For MnMo (Cmmm), I want to know at which strain along [100] under uniaxial stress the uniaxial stress equals -1.99 GPa to within 0.20 GPa. I run VASP 6.6.1 with PBEsol at a series of settings to find out. I can only run calculations at the following settings: -1, -0.5, +0.5 and +1 %.

At +1 % I get 1.65 GPa. The value so far was too high. Since more stretching needs more tensile stress, I moved to +0.5 %, on the side this points to, and obtained 0.86 GPa. From a straight line through the two most recent points, the target should be near -1.30 %. Running at -1 %, the closest available setting, gives -1.91 GPa. This meets the target within the tolerance, so I concluded the search after three runs.